To see at which biaxial strain in the (001) plane LiBiTeO6 (Imma) attains an effective hole mass of 3.073 mₑ, within 0.010 mₑ, we run a sequence of calculations with r2SCAN in the unnamed code. The calculations are limited to a fixed set of settings, namely 0, +0.5, +1 and +1.5 %, and no values in between are available.

At 0 %, the starting point, the result is 3.176 mₑ.

With the first run at one end of the range and its value too high, there is only one direction left to search. +1 % comes next and yields 2.974 mₑ.

A straight line through the last two runs reaches the target at about +0.51 %. The nearest available setting is +0.5 %, and it gives 3.069 mₑ.

This is within the tolerance, and the search is complete after three runs.